This section searches 8 crystals of two elements for one whose electronic permittivity is 2.68, within 0.10. Each candidate is calculated in turn with r2SCAN in the unnamed plane-wave code.

Earlier calculations provide the minimum direct gap for every candidate, as listed in the table.

| candidate | structure | minimum direct gap (eV) |
|---|---|---|
| AlP | zinc blende | 3.908 |
| Li2S | antifluorite | 4.958 |
| Li2Se | antifluorite | 4.101 |
| SnO2 | C2/m | 1.891 |
| Li2O | antifluorite | 6.203 |
| ZrO2 | P4_2/mnm | 4.128 |
| HfO2 | P4_2/nmc | 5.336 |
| BiO2 | C2/c | 1.746 |

Since earlier results for crystals of two elements show that those with a larger minimum direct gap mostly have a lower electronic permittivity, the minimum direct gap of each candidate offered a guide to where its electronic permittivity would lie.

1. AlP is calculated first. Its electronic permittivity is 7.33.
2. The result lies above the target. The next candidate therefore has a larger minimum direct gap: Li2O, at 6.203 eV, which gives 2.74.

This is the crystal sought, since its result meets the target of 2.68.